Aim: find the biaxial strain in the (10-10) plane at which HfFe6Ge6 (P6/mmm) has a density of 9.374 g/cm³, within 0.010 g/cm³. Calculations with PBEsol in GPAW 26.7.0. Settings that can be run are limited to -2.4, -1.6, -0.8 and 0 %.

Starting at 0 %, the result is 9.287 g/cm³.

The value is too low. Stretching a crystal usually lowers its density, so the search moves to -0.8 %, which gives 9.377 g/cm³.

That meets the target 9.374 g/cm³ within tolerance. Search stopped after two runs.